Searching crystals that contain aluminium for a target density

We look for a crystal with a density of 4.567 g/cm³, allowing 0.100 g/cm³, among 12 crystals that contain aluminium. One candidate at a time is calculated with PET-OMAD-S+D3(BJ) in UPET 0.3.1.

For all candidates the mean atomic mass is known beforehand. The table below gives it.

| candidate | structure | mean atomic mass (u) |
|---|---|---|
| Y2Sc3Al2N7 | R3m | 33 |
| InAlN2 | Pmn2_1 | 42 |
| Al2GaInP4 | I-42m | 45 |
| AlIn2As3 | C222_1 | 80 |
| AlB5N6 | P-6m2 | 14 |
| Al5InP6 | P3m1 | 36 |
| Al5GaSb2P4 | Cm | 48 |
| NbAlPb2O6 | P4/mmm | 63 |
| AlGa5N6 | P31m | 38 |
| Al4Ga3As6N | R3m | 56 |
| Al5GaP4N2 | Cm | 30 |
| Al4Te2SeS | P3m1 | 59 |

Earlier data on crystals that contain aluminium show a tendency that helps here. Those with a higher mean atomic mass mostly also have a higher density, and the next candidate is chosen accordingly.

1. The first calculation, for AlB5N6, gives a density of 2.258 g/cm³.
2. That is too low, so the next candidate has a higher mean atomic mass: Al5InP6, with 36 u. It gives 2.913 g/cm³.
3. Because this is too low, we try Al5GaSb2P4, which has a higher mean atomic mass (48 u), and obtain 3.556 g/cm³.
4. Joining the last two results by a straight line, the target falls at a mean atomic mass of roughly 67 u. Among those left, NbAlPb2O6 with 63 u is nearest, and its result is 8.784 g/cm³.
5. A linear estimate from the last two results places the target near a mean atomic mass of 51 u. The closest remaining candidate is Al4Ga3As6N, at 56 u. It gives 4.555 g/cm³.

This is close enough to 4.567 g/cm³, so this crystal is the answer to the search.